### Tuning the mean nearest-neighbour distance of Hf2CoNi3Si4 (C222) by strain along [100] under uniaxial stress

The question is at which strain along [100] under uniaxial stress the mean nearest-neighbour distance of Hf2CoNi3Si4 (C222) comes to 2.3516 Å to within 0.0007 Å. It is answered by calculations with PBEsol in VASP. Calculations can be carried out at the following settings only: -3, -2, -1 and 0 %.

First setting: 0 %. Result: 2.3558 Å. The current result is too high. It is known that stretching a crystal usually moves its atoms apart, so the search moves to -1 %, where the value is 2.3515 Å. This meets the target of 2.3516 Å within the tolerance, and the search stops here.